This entry searches 13 crystals that contain phosphorus for one with a Young's modulus of 125.2 GPa, allowing 8.0 GPa. I calculate candidates in turn with PET-MAD-S 1.6+D3(BJ), using UPET.

Earlier calculations provide the mean nearest-neighbour distance for all candidates, listed here.

```
candidate     structure  mean nearest-neighbour distance (Å)
Al2SbP              R3m                                2.446
InBPN              P3m1                                1.812
Al3As2P              Cm                                2.399
In3SbAsP           Imm2                                2.633
AlGa2P3            P3m1                                2.351
BaZnPF           P4/nmm                                2.543
In5As2P3            R3m                                2.565
GaRu2P             P2_1                                2.313
Al3GaAs3P           R3m                                2.413
GaBPN              P3m1                                1.775
Ga2In2SbAsP2         Pm                                2.451
Li2AgPSe4         I-42m                                2.337
AlBPN              P3m1                                1.774
```

The choice is guided by earlier results for crystals that contain phosphorus. In these, crystals with a larger mean nearest-neighbour distance mostly have a lower Young's modulus.

The first candidate is BaZnPF, and its Young's modulus comes out as 88.3 GPa.

Below target. The next choice is Al3As2P, with a smaller mean nearest-neighbour distance of 2.399 Å, giving 107.3 GPa.

A straight line through the last two results puts the target at a mean nearest-neighbour distance of about 2.263 Å. Of those left, GaRu2P comes nearest (2.313 Å). It gives 201.4 GPa.

Too high, so I pick AlGa2P3, whose mean nearest-neighbour distance is larger at 2.351 Å. Its result is 122.8 GPa.

With this, the crystal that meets the target of 125.2 GPa is found, and the search ends.